### Finding the biaxial strain in its plane that gives GaSb3Te2Se4 (single layer) a target film height

We look for the biaxial strain in its plane that brings the film height of GaSb3Te2Se4 (single layer) to 7.543 Å, with a tolerance of 0.050 Å. Each run uses PBE in the unnamed code. Only the settings 0, +1.5, +3 and +6 % are available for runs.

Run one uses 0 % and returns 8.094 Å. The first value is too high, and the setting behind it already lies at the edge of the range. The remaining candidates all lie on one side, and +3 % comes next. It yields 7.556 Å. With this result the search is complete.